Required pressure for a given mean nearest-neighbour distance of Ti2Al3Co (P4mm)

I want to know at what pressure the mean nearest-neighbour distance of Ti2Al3Co (P4mm) comes to 2.601 Å, within 0.002 Å, and I determine this from r2SCAN calculations run in VASP 6.6.1. For this check, calculations are possible at 0, 2.5, 5 and 7.5 GPa only, and I cannot add intermediate settings.

A first calculation at 2.5 GPa yields 2.587 Å. Status: the value is too low. From physics, pressure usually brings the atoms closer together. I therefore ran 0 GPa next, which returned 2.602 Å. The result is within tolerance of the target, so no further runs are needed. Total: two runs. Exactly 2.601 Å would need about 0.17 GPa, interpolated between the runs.